**The volume per atom of SrCaCd4Sb4 (P-3m1) as a function of biaxial strain in the (0001) plane**

The question addressed is which biaxial strain in the (0001) plane brings the volume per atom of SrCaCd4Sb4 (P-3m1) to 30.744 Å³, within 0.040 Å³. Answers are obtained from MACE-MPA-0 calculations carried out in MACE. Within this study, a crystal can be evaluated at -1, -0.5, 0, +0.5 and +1 % only.

A first calculation is made at 0 % and returns 30.541 Å³. The result up to this point is too low. Given that stretching a crystal usually gives it more volume, the setting +1 % is examined next. It gives 30.905 Å³. A linear estimate from the last two runs places the target near +0.56 %. The closest setting available is +0.5 %, which yields 30.722 Å³. This is within the tolerance around the target, and no further runs are needed. The search required three runs in total.